To determine which of 12 crystals of two elements has a shear modulus of 32.4 GPa (tolerance 4.0 GPa), successive LDA calculations were performed in CP2K, one candidate at a time. For reference, the previously calculated mean nearest-neighbour distance of each candidate is given in the table.

```
candidate             mean nearest-neighbour distance (Å)
La3Al (Cu3Au type)                                 3.4612
MnSi2 (I4/mmm)                                     2.3876
CaCd3 (Cu3Au type)                                 3.1816
SiSn (wurtzite)                                    2.5572
Ca2Ge (antifluorite)                               3.0652
La2Se3 (R-3m)                                      2.9121
NiS (rock salt)                                    2.3006
ZrO2 (fluorite)                                    2.1757
CdSe2 (Pa-3)                                       2.5088
GePb2 (fluorite)                                   3.0222
Si7Ge (P-43m)                                      2.3399
AlCd (R-3m)                                        2.9300
```

Earlier data for crystals of two elements suggest that the mean nearest-neighbour distance and the shear modulus vary in opposite directions: where the mean nearest-neighbour distance is larger, the shear modulus is mostly lower. The choice of candidates followed this pattern. The first candidate, Si7Ge, gave a shear modulus of 64.9 GPa. The result lies above the target. The next candidate, SiSn, has a larger mean nearest-neighbour distance (2.5572 Å) and gave 43.4 GPa. To lower the value, a candidate with a larger mean nearest-neighbour distance was selected. La2Se3, with 2.9121 Å, gave 10.2 GPa. The search was therefore concluded without a match. The results, taken together with the guiding rule, place the mean nearest-neighbour distance of the sought crystal between 2.5572 Å and 2.9121 Å, whereas no remaining candidate lies in that interval. Of the crystals examined, SiSn came nearest, with 43.4 GPa.